We search for the share of Pt replaced by Ag that brings the volume per atom of Pt (fcc) to 16.61 Å³ ± 0.08 Å³, using PET-OMAD-S in UPET. The accessible settings are limited to 0, 25, 50, 75 and 100 %.

We start at 25 % and obtain 15.25 Å³. The result falls short of the target. A run at 75 % shows which way to move, giving 16.06 Å³.

The last step helped but fell short. The run at 100 %, further along, gives 16.60 Å³. With the result this close to 16.61 Å³, within the tolerance, no further runs are needed. The search took three runs.